### Longitudinal speed of sound among crystals that contain hafnium

Target: longitudinal speed of sound of 6.5 km/s, tolerance 0.1 km/s, among 10 crystals that contain hafnium. Longitudinal speed of sound is computed per candidate, using PBE in CP2K 2026.2. Mean atomic mass is already known for all candidates:

```
candidate,structure,mean atomic mass (u)
HfNbC2,P4/mmm,73.85
HfRu2Ge,P4/mmm,113.31
Ba2HfPbO6,Fm-3m,75.63
Hf2SiC,P4/mmm,99.27
ZrHf3O8,C222,62.89
HfSiO4,I4_1/amd,45.10
HfTiCN,P4/mmm,63.09
HfNiSi,half-Heusler,88.42
ScHfN2,P4/mmm,62.87
HfNbN2,P4/mmm,74.85
```

Among crystals that contain hafnium, earlier results link a higher mean atomic mass to a lower longitudinal speed of sound in most cases. The search uses this to pick the next candidate.

Starting point HfRu2Ge, result 4.9 km/s.

The result is below target, so Ba2HfPbO6, with a lower mean atomic mass of 75.63 u, is next. It gives 5.4 km/s.

This lies below the target. A crystal with a lower mean atomic mass is tried next: HfSiO4, at 45.10 u. The result is 7.3 km/s.

From a linear estimate, the target lies at a mean atomic mass of about 57.95 u. ScHfN2 has 62.87 u and yields 7.3 km/s.

This is too high, so a crystal with a higher mean atomic mass comes next: HfNbN2, whose mean atomic mass is 74.85 u. It gives 6.6 km/s.

Target met. This crystal ends the search after five runs.